Adjustment of biaxial strain in the (001) plane toward a set strain normal to the plane for TiSiO4 (F-43m)

The target was a strain normal to the plane of -2.49 % for TiSiO4 (F-43m), within 0.20 %, reached by varying the biaxial strain in the (001) plane. The calculations used SevenNet-0+D3(BJ) in SevenNet 0.13.0. Runs were possible only at -1.5, -0.75, +0.75 and +1.5 %.

Run 1 was made at -1.5 % and gave 2.31 %. The last value came out too high. As a crystal that is stretched in a plane usually gets thinner across it, the appropriate side was clear, and -0.75 % produced 1.16 %. From a straight line through the last two points, the target lay at about +1.63 %. A run at the nearest available setting, +1.5 %, returned -2.35 %. The tolerance was met at this point, and the search for -2.49 % was complete.